At which share of Sr replaced by Pb does the mean nearest-neighbour distance of SrSe (rock salt) come to 3.049 Å, within 0.002 Å? This is found out here by a series of calculations with PBEsol, carried out in Quantum ESPRESSO. The choice of settings is limited, since a run can be set up only at 0, 25, 50, 75 and 100 %.

To begin with, a calculation is made at 25 %. It gives 3.088 Å. Here the result lies too high. To find out which way to go, a second run is needed, and it is made at 50 %. A value of 3.075 Å is obtained.

The direction of the last step was correct, but a larger change is needed. The calculation is therefore repeated at 75 %, and 3.064 Å is found. Moving in the same direction as before, the next run is made at 100 %. This is done because the last step went the right way but not far enough. It gives 3.050 Å. The target is therefore met within the tolerance, and the search ends here after four runs.

The table below summarises the runs described above, listed in the order in which they were performed.

| share replaced (%) | mean nearest-neighbour distance (Å) |
|---|---|
| 25 | 3.088 |
| 50 | 3.075 |
| 75 | 3.064 |
| 100 | 3.050 |